A density of 4.68 g/cm³, within 0.05 g/cm³, is the target. The 12 candidates are crystals that contain chlorine, and each is calculated individually with rev-vdW-DF2 in VASP 6.6.1. The candidates and their known mean atomic masses are listed below.

```
candidate	structure	mean atomic mass (u)
SrGeCl4	P4/nmm	50.34
AlPd3Pb2Cl2	Imm2	103.94
ZnCl2	R-3m	45.43
Co2NiBrCl5	Cm	48.19
Co2I3Cl3	Amm2	75.61
ScInPCl	P4mm	56.55
Ge3SnAsS2Cl	Pm	63.89
Ni3BrCl5	Cm	48.14
CdSnCl4	C2/m	62.15
VClO	Pmmn	34.13
CdGe2Cl6	P-3m1	52.26
CdPbCl4	P2/m	76.90
```

Within crystals that contain chlorine, earlier results show a trend. Those whose mean atomic mass is higher mostly have a density that is higher. This trend guides which candidate is taken next.

The first calculation is for CdGe2Cl6. It yields a density of 3.42 g/cm³.

Since the result is too low, Co2I3Cl3 is chosen next for its higher mean atomic mass of 75.61 u. It yields 4.69 g/cm³.

The target was 4.68 g/cm³, and this result lies within the tolerance. This crystal is therefore the one that was sought.